Using r2SCAN in VASP 6.6.1, we look for a crystal with a band gap of 3.34 eV, within 0.10 eV, among 10 crystals that contain gallium. The candidates are calculated one by one. For the geometry, we used structures that had already been relaxed with PBE. Each candidate comes with a known mean atomic mass, shown in this table.

| candidate | mean atomic mass (u) |
|---|---|
| Ga3AsPN (P3m1) | 55 |
| GaInO3 (R32) | 47 |
| Zn2GaNi3 (P4/mmm) | 63 |
| GaNi (CsCl type) | 64 |
| ScAlGa2O6 (Cm) | 31 |
| Y2GaSn2Bi (Amm2) | 116 |
| ZnGaAgAs2 (P2/m) | 79 |
| GaAlN2 (I-42d) | 31 |
| Sc3Ga2InN6 (C2) | 39 |
| Sc2AlGa3N6 (Cm) | 34 |

Earlier results for crystals that contain gallium show that those with a higher mean atomic mass mostly have a smaller band gap. We use this to guide the choice.

We start with Y2GaSn2Bi. Its band gap is 0.00 eV.

We need a higher result, which points to a lower mean atomic mass. GaInO3, with 47 u, gives 2.00 eV.

The value is too low, so we choose ScAlGa2O6, which has a lower mean atomic mass of 31 u. The calculation gives 3.33 eV.

That is close enough to the target of 3.34 eV, so the search ends with this crystal after three runs.